## Which biaxial strain in the (001) plane gives ZnO (zinc blende) the right in-plane stress

The question here is at which biaxial strain in the (001) plane the in-plane stress of ZnO (zinc blende) reaches -4.431 GPa, within 0.300 GPa. We'll answer it with Tersoff calculations in LAMMPS 22 Jul 2025. The runs are limited to -2, -1, +1 and +2 %, with nothing in between.

Starting at +2 %, we get 2.098 GPa.

So far the result is too high. The physics helps here: more stretching needs more tensile stress. Following that, we pick -1 %, which comes out at -1.986 GPa.

A linear estimate based on the last two runs says about -2.8 %. The nearest setting we have is -2 %, giving -4.248 GPa.

That lands inside the tolerance around the target of -4.431 GPa, so we stop.

Putting all of those runs in one place, in order, gives the following table.

```
strain (%)	in-plane stress (GPa)
2	2.098
-1	-1.986
-2	-4.248
```